We look for the share of Pd replaced by Pt that gives La2Al3Ga3Pd4 (P6/mmm) a formation energy of -0.904 eV/atom, within 0.007 eV/atom, using PET-MAD-S 1.6 calculations in UPET 0.3.1. You may choose from 0, 25, 50, 75 and 100 %, and no other settings are possible.

A first calculation at 100 % yields -0.994 eV/atom. Since the starting setting was an extreme one and its result came out too low, the search can only move in one direction. Trying 50 % gives -0.934 eV/atom. From a linear estimate based on the last two runs, the target lies near 25 %. The closest setting we can use is 25 %, giving -0.900 eV/atom. The target of -0.904 eV/atom is now met within the tolerance, and the search is complete.

In the table that follows, the runs described above are given in the same order as they were run.

```
share replaced (%)  formation energy (eV/atom)
100                                     -0.994
50                                      -0.934
25                                      -0.900
```